Here we have 12 films with (001) faces, and we look for one with an ionisation energy of 4.7 eV, within 0.1 eV. The ionisation energy is calculated for one candidate at a time with PBEsol in GPAW. Earlier calculations give us the band gap of every candidate, listed here:

```
candidate      crystal structure                     film  band gap (eV)
In2O3(001)                  C2/c                   10.6 Å          1.378
SnF2(001)             P2_12_12_1                   12.3 Å          3.442
PbF2(001)                   Pnma                   11.5 Å          4.244
CdS(001)               rock salt                    5.4 Å          0.848
MgCdS2(001)                    –  10 Å, Cd at the surface          0.328
ScTaO4(001)                 P2_1                   15.4 Å          3.243
SnSe(001)              rock salt                    8.9 Å          0.168
Al2Ge2O7(001)               C2/c                   13.7 Å          3.245
TlHgSe(001)                    –   7 Å, Tl at the surface          0.465
Na4SnS4(001)             P-42_1c                   13.9 Å          2.064
Ge2SnO6(001)                C2/c                    5.3 Å          1.311
SnTe(001)              rock salt                    9.4 Å          0.196
```

Earlier results for films with (001) faces show that those with a larger band gap mostly have a higher ionisation energy. We use this to guide our choice.

We start with Ge2SnO6(001). Its ionisation energy comes out as 6.9 eV. Since the result is too high, the next candidate should have a smaller band gap. We take SnSe(001) (0.168 eV) and get 4.1 eV. A linear estimate based on the last two results points to a band gap of about 0.413 eV. We pick TlHgSe(001), whose band gap of 0.465 eV is nearest among the remaining crystals, and get 4.3 eV. The linear estimate from the last two results is a band gap of about 1.059 eV. Among those left, CdS(001) is nearest at 0.848 eV, and its result is 5.3 eV. Here the search comes to an end without a hit. To see why, look at the range: based on what we have computed and the rule behind the search, the band gap should sit between 0.465 eV and 0.848 eV. Every candidate still left lies outside it. Of the crystals we did compute, TlHgSe(001) came closest, with 4.3 eV.